Among 9 crystals that contain oxygen, a crystal with a mean nearest-neighbour distance of 1.97 Å, within 0.01 Å, is sought. Each candidate is calculated in turn with MACE-MPA-0 using MACE 0.3.16.

The table below gives the known mean atomic mass of each candidate.

| candidate | mean atomic mass (u) |
|---|---|
| BaHfAl2O6 (P4/mmm) | 46.58 |
| BeSiCO (Pm) | 16.28 |
| La2MnCdO6 (R3) | 54.12 |
| HfTiGeO6 (P3m1) | 43.89 |
| Mg2ZrTiO6 (P4/mmm) | 28.37 |
| TiMn3O6 (R3) | 30.87 |
| Sr2SO (Pmma) | 55.82 |
| Ga3InO6 (R3) | 42.00 |
| Sc3Zn2InO8 (Cm) | 36.32 |

In earlier results for crystals that contain oxygen, the mean nearest-neighbour distance is mostly larger when the mean atomic mass is higher. This relation is used to select the next candidate.

For La2MnCdO6, the first candidate, the mean nearest-neighbour distance comes out as 2.07 Å. The result is too high. The next candidate, BaHfAl2O6, has a lower mean atomic mass (46.58 u) and gives 2.02 Å. Drawing a straight line through the two latest results gives a mean atomic mass of roughly 39.04 u. Among the candidates left, Sc3Zn2InO8 (36.32 u) is closest and gives 2.04 Å. The result of Sc3Zn2InO8 did not follow the working rule and moved away from the target. Other factors besides the mean atomic mass are involved, and further candidates are calculated. With the result too high, the search turns to a lower mean atomic mass. TiMn3O6, with 30.87 u, gives 1.97 Å. This crystal therefore meets the criterion, and the search stops after four runs.